The aim here is an in-plane stress of 1.1 GPa for ZnCoTe2 (P3m1), to within 0.1 GPa, by adjusting the biaxial strain in the (11-20) plane. Each trial is a calculation with PBE in VASP 6.6.1. Only the following settings can be computed: -1.5, -0.75, +0.75 and +1.5 %.

The search opens at -0.75 %, with a result of -0.6 GPa. It is known that more stretching needs more tensile stress. Because the result obtained so far is too low, the next run uses +0.75 %, and it yields 0.6 GPa.

The last two points, joined by a straight line, suggest about +1.38 %. So the next run is at +1.5 %, the nearest setting, with a result of 1.1 GPa. The value now falls within the accepted range around the target, so the search is complete after three runs.

Taken together, the runs described above look like this, listed in the order they were performed.

| strain (%) | in-plane stress (GPa) |
|---|---|
| -0.75 | -0.6 |
| 0.75 | 0.6 |
| 1.5 | 1.1 |